# Searching crystals that contain aluminium for a chosen estimated Vickers hardness

Among 12 crystals that contain aluminium, we look for one with an estimated Vickers hardness of 4.25 GPa, within 0.10 GPa. We calculate candidates one by one with PBE in GPAW. We already know the volume per atom of each candidate from previous calculations. The values are as follows.

\begin{tabular}{lrr}
\hline
candidate & structure & volume per atom (Å³) \\
\hline
AlIn2P3 & I-4m2 & 24.33 \\
Al3AsP2 & I-4m2 & 21.77 \\
InAlN2 & P3m1 & 13.24 \\
AlGaInSb3 & Imm2 & 31.91 \\
Al2AsP & P3m1 & 22.21 \\
Al4As3P & P-43m & 22.89 \\
Al2GaInSb2As2 & Pm & 28.26 \\
Al4SbAsP2 & Cm & 23.66 \\
AlGa5As6 & Cm & 23.91 \\
Al5AsP4 & I-4 & 21.43 \\
AlIn2As2P & P3m1 & 26.37 \\
AlGaInSb3 & P3m1 & 32.06 \\
\hline
\end{tabular}

Earlier results for crystals that contain aluminium show that those with a larger volume per atom mostly have a lower estimated Vickers hardness. We use this to guide the choice.

1. For InAlN2, our first candidate, the estimated Vickers hardness is 11.34 GPa.
2. The value is too high. Next comes AlGaInSb3 (Imm2), whose volume per atom of 31.91 Å³ is larger, and it gives 3.78 GPa.
3. The value is too low. Next comes Al2GaInSb2As2, whose volume per atom of 28.26 Å³ is smaller, and it gives 4.24 GPa.

This is the crystal we are looking for, so the search stops here.